Target: a maximum zone-centre phonon frequency without LO shift of 940.3 cm⁻¹ (tolerance 20.0 cm⁻¹) among 13 crystals that contain silicon. I run r2SCAN in the unnamed plane-wave code on one candidate after another. Known mean atomic mass of each candidate:

```
candidate     structure  mean atomic mass (u)
ZrSi7C8            P3m1                  24.0
SiO2           P4_12_12                  20.0
Si3C             P2_1/m                  24.1
ZnSiO3             C2/m                  28.3
TiNiSi     half-Heusler                  44.9
Ba2SiGeO6         Fm-3m                  47.1
Si7Sn              Pmm2                  39.4
Si3Sn               R3m                  50.7
SiPb          rock salt                 117.6
Y2CdSiO6            R-3                  41.4
W2MoSi6            C2/m                  70.2
HfVSiC           P4/mmm                  67.4
Si2GeSn             R3m                  61.9
```

In earlier results for crystals that contain silicon, mean atomic masses and maximum zone-centre phonon frequencies without LO shift mostly move in opposite directions, a higher mean atomic mass with a lower maximum zone-centre phonon frequency without LO shift. That guides which candidate I try.

1. I start with Y2CdSiO6: 738.4 cm⁻¹.
2. Below target, so I go to ZrSi7C8, with a lower mean atomic mass of 24.0 u, and get 932.1 cm⁻¹.

It matches 940.3 cm⁻¹ within the tolerance, so this is the crystal I wanted.